Which biaxial strain in the (001) plane gives LaMg (CsCl type) a density of 4.439 g/cm³, to within 0.005 g/cm³? Runs with r2SCAN+D3(BJ)-ATM in the unnamed plane-wave code settle the question. Only the settings -3, -2, -1 and 0 % are available for runs.

Run one uses -3 % and returns 4.505 g/cm³.
The current value is too high. From physics we know that stretching a crystal usually lowers its density, so -2 % is the sensible next choice. It yields 4.472 g/cm³.
A straight line through the last two runs reaches the target at about -1.0 %. The nearest available setting is -1 %, which gives 4.437 g/cm³.
With this result the search is complete.